## Finding the strain along [001] under uniaxial stress at which W2MoSi6 (C2/m) reaches a target density

We sought the strain along [001] under uniaxial stress at which the density of W2MoSi6 (C2/m) reaches 8.61 g/cm³, within 0.01 g/cm³, using PBE calculations in VASP. Within this study, runs can be made at -1.2, 0, +1.2 and +2.4 % and at no other setting.

The first run, at 0 %, gives 8.54 g/cm³. At this stage the result was too low. It is known that stretching a crystal usually lowers its density, so -1.2 % was chosen next, giving 8.61 g/cm³. No further settings were tried, as this value falls within the tolerance. The search thus required two runs.